The aim is to find, among 14 crystals that contain lithium, one with a transverse speed of sound of 3.1 km/s within 0.1 km/s. Candidates are calculated one at a time with LDA in VASP 6.6.1. Values of mean nearest-neighbour distance from prior calculations are available for all candidates:

| candidate | structure | mean nearest-neighbour distance (Å) |
|---|---|---|
| LiZnAs | half-Heusler | 2.5160 |
| Na5Li3Te4 | P-43m | 2.9554 |
| LiAuSn2 | P-3m1 | 2.6968 |
| LiZn | Fd-3m | 2.5759 |
| BaLiTeF | P4/nmm | 2.6690 |
| LiHf2BiO6 | Fm-3m | 2.1825 |
| LiF | rock salt | 1.9547 |
| Li5Br2Cl3 | R-3m | 2.5366 |
| Li2TaNbN4 | C2/m | 2.1157 |
| NaLi3H4 | Pm-3m | 2.0883 |
| LiZnN | half-Heusler | 2.0764 |
| LiAlGe | half-Heusler | 2.5636 |
| LiZnP | half-Heusler | 2.4295 |
| LiTaO2 | P6_3/mmc | 2.0870 |

Within crystals that contain lithium, earlier data show that crystals with a larger mean nearest-neighbour distance mostly have a lower transverse speed of sound. This is used to direct the search.

1. The first candidate is LiZnN, whose transverse speed of sound comes out as 4.4 km/s.
2. The result exceeds the target, so the search turns to a larger mean nearest-neighbour distance. With LiZnP, whose mean nearest-neighbour distance is 2.4295 Å, the value is 3.9 km/s.
3. As the value is above the target, BaLiTeF is tried next, having a larger mean nearest-neighbour distance (2.6690 Å). It yields 2.1 km/s.
4. Drawing a straight line through the two latest results gives a mean nearest-neighbour distance of about 2.5359 Å. Li5Br2Cl3, with 2.5366 Å, is closest among those left and yields 2.9 km/s.
5. The last two results, joined by a straight line, point to a mean nearest-neighbour distance near 2.5035 Å. The closest remaining candidate, LiZnAs (2.5160 Å), gives 3.1 km/s.

With the target at 3.1 km/s, this result is close enough, and the search concludes with this crystal.